Search among crystals that contain ruthenium for a given volume per atom

Using PBEsol+D3(BJ) in GPAW, candidates from 10 crystals that contain ruthenium are calculated in turn to find a volume per atom of 12.1 Å³, within 0.1 Å³.

Candidates with their known mean atomic mass:

| candidate | mean atomic mass (u) |
|---|---|
| NbRu (P4/mmm) | 97.0 |
| TaRu (P4/mmm) | 141.0 |
| NbRu3 (Cu3Au type) | 99.0 |
| NbRu (Cmmm) | 97.0 |
| NbRu (CsCl type) | 97.0 |
| Ta3Ru (Fm-3m) | 161.0 |
| TaRu (CsCl type) | 141.0 |
| RuSi (CsCl type) | 64.6 |
| RuB2 (Pmmn) | 40.9 |
| AlRu (CsCl type) | 64.0 |

Earlier results for crystals that contain ruthenium show that those with a higher mean atomic mass mostly have a larger volume per atom. This guides the choice.

The first candidate is TaRu (CsCl type). Its volume per atom comes out as 15.1 Å³. Since the value is too high, NbRu (P4/mmm) is tried next for its lower mean atomic mass of 97.0 u. It gives 15.0 Å³. That is too high, so the next candidate should have a lower mean atomic mass: RuB2, with 40.9 u, which gives 8.7 Å³. A linear estimate from the last two results points to a mean atomic mass near 71.2 u. The closest remaining candidate is RuSi, at 64.6 u, which gives 12.1 Å³. Found after four runs: this crystal is within the tolerance of the target value.